Our goal was a Fermi velocity of 8.444 ×10⁵ m/s, within 0.030 ×10⁵ m/s, for Ir (fcc). The question was which pressure gave this, and we found out by calculation with MS2 in GPAW 26.7.0. We restricted ourselves to 0, 5, 10 and 20 GPa, because no calculations could be carried out at any other setting.

Our first run was at 0 GPa. It gave 8.172 ×10⁵ m/s. We had started at one end of the range, and the result there was already too low. Because no setting lay further out on that side, the search could only continue in the other direction. The next run used 5 GPa and returned 8.314 ×10⁵ m/s. A straight line through the last two runs reached the target at about 9.6 GPa. The nearest setting available was 10 GPa, which gave 8.450 ×10⁵ m/s. This was within the tolerance, so the search stopped here.